## Search over biaxial strain in the (0001) plane for the target mean nearest-neighbour distance of TaMoS4 (P-6m2)

We looked for the biaxial strain in the (0001) plane at which the mean nearest-neighbour distance of TaMoS4 (P-6m2) comes to 2.434 Å, allowing a tolerance of 0.002 Å. Each run used PBE+D3(BJ) in VASP 6.6.1. Bear in mind that we can only look at -2.4, -1.2, 0, +1.2 and +2.4 %, since those are the settings for which runs can be done here.

The first run, at -2.4 %, gives 2.416 Å. The value so far is too low. Since stretching a crystal usually moves its atoms apart, the next setting to try is 0 %, which gives 2.433 Å. This is within the tolerance of the target, so the search stops here after two runs.